For FeSb2S4 (Pnma), the lattice parameter c depends on the pressure. The aim is to find the setting that gives 13.04 Å within a tolerance of 0.04 Å, and r2SCAN calculations in VASP are used for this. Only a limited set of settings is available for the calculations, namely 0, 2, 4 and 8 GPa.

At 4 GPa, the calculation yields 13.34 Å. The next setting is fixed by the observation that pressure usually shortens the lattice parameters. As the present value is too high, the run is made at 8 GPa. It gives 13.04 Å. The result agrees with the target within the tolerance, so the search is stopped after two runs.